The aim is to find, among 8 crystals that contain ruthenium, one with a formation energy of -2.729 eV/atom, within 0.100 eV/atom. Candidates are calculated one at a time with PBE+rVV10L in VASP 6.6.1.

Each candidate's mean atomic mass is known beforehand and shown in the table below.

```
candidate   structure  mean atomic mass (u)
TiRuPb2O6        I4/m                  65.9
TiCoNiRu        F-43m                  66.6
SrCaHfRuO6        I-4                  50.3
CoNiCuRu        F-43m                  70.6
Ta2Al3Ru3        Pmmm                  93.3
Ta2Co3Ru3        Pmmm                 105.2
Ta4Ru2C3N3      P-62m                  83.7
Sr2HfRuO6        I4/m                  55.1
```

Among crystals that contain ruthenium, a higher mean atomic mass has mostly gone with a higher formation energy in earlier results. The search uses this as a guide.

The first candidate is TiCoNiRu, with a formation energy of -0.169 eV/atom.

SrCaHfRuO6 follows, as its mean atomic mass of 50.3 u is lower and the last result was too high. The result is -2.656 eV/atom.

With the target of -2.729 eV/atom met within the tolerance, this crystal is the one that was looked for.